To find the strain along [001] under uniaxial stress that gives LaScO3 (Pnma) a band gap of 3.856 eV (within 0.010 eV), I ran the unnamed code with PBEsol at several settings. We can only run it at -1.5, 0, +1.5 and +3 %.

I began with a run at 0 %. It came out at 3.928 eV. That was above the target, and one run can't show the direction. A second run at +3 % gave 3.779 eV.

A straight line through the last two runs reaches the target at about +1.4 %. The nearest available setting is +1.5 %. It gave 3.857 eV. This lies within the tolerance of the target. The search took three runs.